A crystal with the target maximum zone-centre phonon frequency without LO shift among crystals of space group P-3m1

This entry records a search among 10 crystals of space group P-3m1 for a maximum zone-centre phonon frequency without LO shift of 271 cm⁻¹, within 20 cm⁻¹. I run PBEsol in VASP for one candidate at a time. The bulk modulus of each candidate is known from earlier calculations:

<table>
<tr><th>candidate</th><th>bulk modulus (GPa)</th></tr>
<tr><td>In3Au2</td><td>69.53</td></tr>
<tr><td>Y3Mg2Al</td><td>51.87</td></tr>
<tr><td>Sr2CaTe3</td><td>37.15</td></tr>
<tr><td>SrAl2C2</td><td>121.23</td></tr>
<tr><td>SrAg2Se2</td><td>57.06</td></tr>
<tr><td>CuAgSb2</td><td>88.00</td></tr>
<tr><td>CdPb2S3</td><td>67.43</td></tr>
<tr><td>TiAl</td><td>108.27</td></tr>
<tr><td>Ce2ZrS6</td><td>90.51</td></tr>
<tr><td>Zr3C2N</td><td>245.69</td></tr>
</table>

I rely on a trend seen in earlier results for crystals of space group P-3m1: those with a higher bulk modulus mostly have a higher maximum zone-centre phonon frequency without LO shift.

The first candidate is TiAl, and its maximum zone-centre phonon frequency without LO shift comes out as 349 cm⁻¹.

That is too high, so I take a crystal with a lower bulk modulus: CuAgSb2, with 88.00 GPa. It gives 193 cm⁻¹.

Drawing a straight line through the two most recent results, the target corresponds to a bulk modulus of roughly 98.13 GPa. Of the candidates left, Ce2ZrS6 (90.51 GPa) is nearest, and its result is 293 cm⁻¹.

I am closing this search without a match. From the results so far and the rule that guided the search, the crystal I am looking for should have a bulk modulus between 88.00 GPa and 90.51 GPa, but none of the untried candidates falls in that range. The closest result was that of Ce2ZrS6, at 293 cm⁻¹.